We seek the pressure that brings the volume per atom of CdPbTeSe (R3m) to 27.60 Å³, within 0.10 Å³, using MACE-MPA-0 calculations in MACE. Restriction: the setting is limited to 0, 1.5, 3, 4.5 and 6 GPa.

First run, at 0 GPa: 29.39 Å³. Result so far: too high. Known relation: pressure lowers the volume per atom. Next setting accordingly: 1.5 GPa. Value: 28.42 Å³. Estimate (straight line, last two runs): 2.8 GPa. Available setting closest to it: 3 GPa, with 27.65 Å³. This is close enough to the target, and the search ends here after three runs.